### Looking through crystals that contain germanium for the right maximum zone-centre phonon frequency without LO shift

The aim here is to find, among 13 crystals that contain germanium, one with a maximum zone-centre phonon frequency without LO shift of 178.94 cm⁻¹ to within 20.00 cm⁻¹. Each candidate gets its own PBE+D3(BJ) calculation in CP2K, one after the other.

The table below collects the volume per atom of each candidate, taken from earlier calculations.

```json
[
  {"candidate": "Ge2SeS3 (P3m1)", "volume per atom (Å³)": 20.06},
  {"candidate": "GePb4C3 (P-4m2)", "volume per atom (Å³)": 22.18},
  {"candidate": "GePbP2 (R3m)", "volume per atom (Å³)": 27.35},
  {"candidate": "CdGeCl6 (R3)", "volume per atom (Å³)": 25.20},
  {"candidate": "GeSn5N8 (Pm)", "volume per atom (Å³)": 15.98},
  {"candidate": "ZnGeN2 (P-6m2)", "volume per atom (Å³)": 13.17},
  {"candidate": "SrGe2PbO6 (P4/mmm)", "volume per atom (Å³)": 11.68},
  {"candidate": "GeSn2C (P-4m2)", "volume per atom (Å³)": 22.27},
  {"candidate": "GeSn2Se6 (C2/m)", "volume per atom (Å³)": 24.51},
  {"candidate": "SiGeSn2 (P-4m2)", "volume per atom (Å³)": 28.23},
  {"candidate": "Li2GePbTe4 (I-4)", "volume per atom (Å³)": 33.87},
  {"candidate": "Si2GeC (P-4m2)", "volume per atom (Å³)": 14.92},
  {"candidate": "Ba3Ge2 (P4_32_12)", "volume per atom (Å³)": 34.80}
]
```

In earlier results for crystals that contain germanium, those with a larger volume per atom have tended to show a lower maximum zone-centre phonon frequency without LO shift, and we use that to choose the next candidate.

We began with ZnGeN2, whose maximum zone-centre phonon frequency without LO shift comes out at 636.31 cm⁻¹. The result is above the target, so the next pick has a larger volume per atom. That is Li2GePbTe4, with 33.87 Å³, and it gives 359.81 cm⁻¹. The value is too high, so we went for Ba3Ge2, which has a larger volume per atom of 34.80 Å³. It gives 178.13 cm⁻¹. So this is the crystal we were looking for, and the search ends after three runs.